Finding the biaxial strain in the (0001) plane that gives MgZnO2 (P-6m2) the wanted density

I want to find the biaxial strain in the (0001) plane at which MgZnO2 (P-6m2) has a density of 4.54 g/cm³, to within 0.01 g/cm³. The runs use optB88-vdW in SIESTA 5.4.2. For reference, the settings that can be run are -3, -2, -1 and 0 %. Values in between cannot be computed directly.

I start at −1 %, which gives 4.44 g/cm³.

So far the result is too low. It is known that stretching a crystal usually lowers its density. That points to −3 % as the next setting, and it gives 4.54 g/cm³. That is close enough to the target of 4.54 g/cm³, and the search stops after two runs.